We seek the thickness of a hydrogen-capped film with (11-20) faces for which the calculated band gap of Ge (P6_3/mmc) equals 1.02 eV within 0.08 eV. All runs use PBEsol in Quantum ESPRESSO 7.5. Only the settings 4, 6, 8 and 10 Å can be computed.

The first run, at 8 Å, gives 1.37 eV. The value is too high. To learn which way it moves, a second run is made at 4 Å, and the result is 2.67 eV. The result moved in the wrong direction. A run at 10 Å, on the other side, gives 1.07 eV. Since this value is within the tolerance, no further run is needed. In total, the search took three runs.

In order of execution, the runs described above are as follows.

```
thickness (Å)	band gap (eV)
8	1.37
4	2.67
10	1.07
```